## Finding the isotropic strain that gives Al2O3 (corundum) the wanted band gap

At which isotropic strain does the band gap of Al2O3 (corundum) reach 6.6 eV, within 0.1 eV? I ran PBE calculations in the unnamed code to find out. The runs are limited to the following settings: -3, -2.25, -1.5, -0.75 and 0 %.

Run 1 at 0 % comes out at 5.8 eV. First run: an extreme setting, and the value is too low. There is nothing further out in that direction, so the search moves the other way. -0.75 % gives 6.1 eV.

A linear estimate gives about -2.00 %. The closest available setting is -2.25 %, with 6.7 eV. That meets the target of 6.6 eV within the tolerance. The search is finished.